Among 13 crystals of three elements, one with a maximum zone-centre phonon frequency without LO shift of 479.6 cm⁻¹, within 20.0 cm⁻¹, is sought. Calculations with PBE+D3(BJ) in VASP 6.6.1 are run one candidate at a time. We start from known values of the mean nearest-neighbour distance. Earlier calculations give them for all candidates, as listed below.

| candidate | structure | mean nearest-neighbour distance (Å) |
|---|---|---|
| ZnPb3O4 | P4mm | 2.23 |
| RbCdF3 | cubic perovskite | 2.42 |
| NbBiC2 | R3m | 2.12 |
| MgIBr | P3m1 | 2.77 |
| Ga4Se3S | P3m1 | 2.44 |
| Al2SeS | P-6m2 | 2.38 |
| In2SbI | P6_3mc | 2.93 |
| LiBiBr4 | R-3m | 2.88 |
| ZrMo2O8 | P-3m1 | 1.79 |
| BiSbS3 | R3m | 2.73 |
| WMo3Se8 | P-6m2 | 2.53 |
| SrAgAs | P6_3/mmc | 2.85 |
| MgCuO2 | P4/mmm | 2.00 |

Among crystals of three elements, a larger mean nearest-neighbour distance mostly goes with a lower maximum zone-centre phonon frequency without LO shift. This follows from earlier results and guides the search.

1. For RbCdF3, the first candidate, the calculated maximum zone-centre phonon frequency without LO shift is 403.8 cm⁻¹.
2. The result is below the target. The next choice is Al2SeS, with a smaller mean nearest-neighbour distance of 2.38 Å. It gives 483.7 cm⁻¹.

The result for Al2SeS is 483.7 cm⁻¹, which meets the target of 479.6 cm⁻¹. The search needed two runs.